At which pressure does the lattice parameter a of Os (hcp) reach 2.7137 Å, within 0.0008 Å? Calculations with PBEsol in VASP answer this. Only the settings 0, 2.5, 5 and 7.5 GPa are available for calculation.

The search opens at 0 GPa with a result of 2.7293 Å. So far the result is too high, and physics points the way: pressure usually shortens the lattice parameters. The search therefore tries 5 GPa and obtains 2.7188 Å. Fitting a straight line to the last two runs, we expect the target at about 7.4 GPa. The run at 7.5 GPa, the nearest setting, returns 2.7138 Å. That meets the target of 2.7137 Å within the tolerance, so no further runs are needed.

The table below lists every run described above, in the order we carried them out.

```
pressure (GPa)   a (Å)
0               2.7293
5               2.7188
7.5             2.7138
```